### Target density in crystals of space group C2

Which of 8 crystals of space group C2 has a density of 4.109 g/cm³ within 0.100 g/cm³? Candidates calculated in turn with PBEsol using GPAW 26.7.0. Candidates with their known mean atomic mass:

```
candidate     mean atomic mass (u)
Cd4GeSn3As8                     92
V2ZnO6                          29
Sn2Pb3Te3SeS                   135
Al2In4Sb3As3                    92
GaAu                           133
Zn2Sn2AsP3                      67
AlGaCdTe2S2                     75
Ba4Si5Ge3                       76
```

Previous results for crystals of space group C2: higher mean atomic mass, mostly higher density. Used to order the candidates.

1. Began with Al2In4Sb3As3, which gives 5.245 g/cm³.
2. Above target, so lower mean atomic mass next: Ba4Si5Ge3, mean atomic mass 76 u, gives 4.869 g/cm³.
3. Above target. The next candidate, Zn2Sn2AsP3, has a lower mean atomic mass of 67 u and returns 4.856 g/cm³.
4. Too high, so the search moves to a lower mean atomic mass. V2ZnO6, with 29 u, gives 3.674 g/cm³.

End of search, no crystal found. Bounds on mean atomic mass implied by the results and the guiding rule: 29 u to 67 u. No untried candidate lies inside these bounds. Closest: V2ZnO6 (3.674 g/cm³).